### The band gap of MgZnSeS (P3m1) and the biaxial strain in the (0001) plane needed to reach a given value

Using PBE in GPAW 26.7.0, we search for the biaxial strain in the (0001) plane at which the band gap of MgZnSeS (P3m1) equals 1.577 eV to within 0.005 eV. We should keep in mind that runs are possible only at 0, +1, +2 and +3 %.

The first run, at 0 %, gives 1.610 eV. A value that is too high at an end of the range tells us which way to go, since settings exist on one side only. The next step is +1 %, and this run gives 1.597 eV. Fitting a straight line to the last two points, we expect the target at about +2.5 %, so the next run is at +3 %, the nearest available setting. It yields 1.514 eV. We know now that the target lies between the values at +1 % and +3 %. A run at +2 %, in between, gives 1.576 eV. That falls within the tolerance, so no further runs are needed, and the search is complete after four runs. To reach exactly 1.577 eV, interpolation between the runs indicates a setting of about +1.95 %.